Screening crystals of space group Cm for a set volume per atom

We have 14 crystals of space group Cm and want one with a volume per atom of 24.60 Å³, give or take 0.70 Å³. Each candidate gets its own WC calculation in SIESTA 5.4.2. The search can draw on the mean atomic mass, known for all candidates and listed below.

```
candidate       mean atomic mass (u)
MgIn2Sb                        93.93
Al4In2Sb3As3                   77.30
Mg3Hg3Se2S4                    80.07
Ga5InSb3As2P                   84.13
GaIn3As2P2                     78.25
V2O5                           25.98
InAlSb2                        96.33
ZrHfTi4N6                      45.44
KMg2ScF8                       23.72
MgZn2Al3Sb3Te3                 82.01
AlGa7Sb3As5                    78.43
HfSi5Ge6                       62.89
Sc2Ge2Te3S2                    75.79
Mg2ZnAl3Sb3Te3                 78.58
```

In earlier results for crystals of space group Cm, candidates whose mean atomic mass is higher mostly have a volume per atom that is larger. This guides which one the search tries.

We begin with AlGa7Sb3As5, which gives 25.42 Å³. Since the value lies above the target, we choose Sc2Ge2Te3S2 for its lower mean atomic mass, 75.79 u. Its result is 25.36 Å³. Too high. We turn to HfSi5Ge6, whose mean atomic mass is lower at 62.89 u, and obtain 22.82 Å³. Here the trail runs out. To reach 24.60 Å³, the crystal should have a mean atomic mass between 62.89 u and 75.79 u, judging by the results so far and the rule that steers the search. None of the remaining candidates lies in that range. The nearest result comes from Sc2Ge2Te3S2, which reaches 25.36 Å³.